Candidates are drawn from 11 crystals of four elements, and for each in turn the transverse speed of sound is calculated with PBEsol in the unnamed plane-wave code. The aim is a value of 2.8 km/s, within 0.1 km/s.

For each candidate, the volume per atom has already been calculated. The values are as follows.

| candidate | structure | volume per atom (Å³) |
|---|---|---|
| Th2BrN2Cl | P4mm | 19.7 |
| CaCoNiGe2 | I-4m2 | 15.9 |
| Sc2AlIn2N5 | R3m | 11.2 |
| Cs2AgAuO2 | Fmmm | 26.2 |
| Cd2Hg2Te3Se | P3m1 | 32.9 |
| AlGa2As2P | P3m1 | 21.9 |
| Cs2PtCl5F | I4mm | 28.6 |
| ScGaP2O8 | P-4 | 17.2 |
| Mg2SiSnN4 | P2_1 | 12.2 |
| Zn3CdSe2S2 | P3m1 | 22.1 |
| TiNbAlW | P4mm | 16.1 |

The choice is guided by earlier results for crystals of four elements, in which a larger volume per atom is mostly accompanied by a lower transverse speed of sound. Cd2Hg2Te3Se is taken first. Its transverse speed of sound is 1.4 km/s. The result falls short of the target. The next candidate is therefore Cs2AgAuO2, whose volume per atom is smaller at 26.2 Å³, and it yields 1.2 km/s. Contrary to the rule of thumb, Cs2AgAuO2 lies further from the target, which shows that the volume per atom is not all that counts. With the result below the target, TiNbAlW follows, having a volume per atom of 16.1 Å³, which is smaller. Its result is 2.9 km/s. The result falls within the tolerance of the target, so this is the crystal being sought.